The search seeks, among 13 crystals of space group I4/mmm, one with a density of 8.780 g/cm³ to within 0.300 g/cm³, calculating each candidate in turn with PBE in VASP. The candidates, with their known mean atomic mass:

| candidate | mean atomic mass (u) |
|---|---|
| La2GaP3 | 73 |
| In2GeO2 | 67 |
| TaSi2 | 79 |
| Pt2C | 134 |
| Si3Ge2 | 46 |
| Mg3B | 21 |
| Ti | 48 |
| Bi2Cl | 151 |
| Tl2As | 161 |
| SnS3 | 54 |
| MgH4 | 6 |
| Li2H | 5 |
| K2Ti | 42 |

The choice is guided by earlier results for crystals of space group I4/mmm, in which the density is mostly higher where the mean atomic mass is higher.

The first candidate, Mg3B, gives a density of 2.060 g/cm³. Too low, so the search turns to a higher mean atomic mass, choosing TaSi2 (79 u), which gives 8.886 g/cm³. This meets the target of 8.780 g/cm³ within the tolerance, so the crystal is the one looked for.